Target maximum atomic spin moment of Mn2As (P4/nmm) by varying the strain along [110] under uniaxial stress

Using VASP 6.6.1 and PBEsol, we sought the strain along [110] under uniaxial stress at which the maximum atomic spin moment of Mn2As (P4/nmm) comes to 2.838 μB, with a tolerance of 0.009 μB. The calculations are limited to -2.4, -1.2, 0, +1.2 and +2.4 %.

The first run, at 0 %, gives 2.897 μB.
Since the value is too high and one run leaves the direction open, we test +2.4 % and get 2.951 μB.
A straight line through the last two runs reaches the target near -2.6 %. The nearest available setting, -2.4 %, gives 2.816 μB.
From a straight line through the last two runs, the estimate is -1.6 %. The run at -1.2 %, nearest to it, gives 2.863 μB.
The target of 2.838 μB falls between the results for -2.4 % and -1.2 %, two adjacent settings, and neither result is within tolerance. So no setting fits. The closest is -2.4 % (2.816 μB), and a straight line between the two meets the target at roughly -1.8 %.